For Be4Te3Se (P-4m2), the pressure is sought at which the mean nearest-neighbour distance equals 2.3541 Å to within 0.0020 Å. The runs were made in tblite 0.8.0 with GFN1-xTB. For this question, results can be obtained at 0, 2, 4 and 6 GPa only.

A first run was made at 4 GPa, giving 2.3190 Å.
With the value so far being too low, the search is moved towards 2 GPa, because pressure usually brings the atoms closer together. This run gives 2.3353 Å.
A linear estimate from the last two runs places the target near -0.3 GPa. The closest available setting is 0 GPa, where 2.3534 Å was obtained.
The value is accepted, since it falls within the tolerance of the target. The search ends after three runs.